Locating a chosen longitudinal speed of sound within crystals that contain arsenic

Among 12 crystals that contain arsenic, I searched for one whose longitudinal speed of sound equals 4.1 km/s to within 0.1 km/s, using GFN1-xTB calculations in tblite 0.8.0, one candidate at a time.

Earlier calculations provide the mean nearest-neighbour distance for each candidate, as listed in the following table.

| candidate | mean nearest-neighbour distance (Å) |
|---|---|
| In2AsP (P3m1) | 2.5919 |
| Al2Ga6As7N (P3m1) | 2.3746 |
| Al6As5P (Pm) | 2.3974 |
| AlGa4As4P (Cm) | 2.4440 |
| In6AsP5 (P3m1) | 2.5886 |
| Al6AsP5 (P3m1) | 2.3970 |
| In4As3P (I-42m) | 2.6002 |
| BAs (rock salt) | 2.2568 |
| In3As2P (Cmc2_1) | 2.5964 |
| In2AsP (R3m) | 2.5899 |
| Al2Ga2SbAs3 (Cm) | 2.4617 |
| In5AsP4 (Imm2) | 2.5856 |

I picked the next candidate using a trend seen in earlier results for crystals that contain arsenic, where those with a larger mean nearest-neighbour distance mostly have a lower longitudinal speed of sound.

For the first candidate, Al6As5P, the calculation gives 5.4 km/s. Since the result exceeds the target, the next candidate has a larger mean nearest-neighbour distance. I took In5AsP4 (2.5856 Å) and obtained 4.5 km/s. The value is above the target. Moving to a larger mean nearest-neighbour distance, I calculated In3As2P, whose mean nearest-neighbour distance is 2.5964 Å, and found 3.9 km/s. To raise the result, I turned to In6AsP5, which has a smaller mean nearest-neighbour distance of 2.5886 Å. Its result is 4.5 km/s. To bring the result down, I turned to In2AsP (P3m1), which has a larger mean nearest-neighbour distance of 2.5919 Å. Its result is 4.1 km/s. This meets the target: In2AsP (P3m1) has 4.1 km/s, and I stopped after five runs.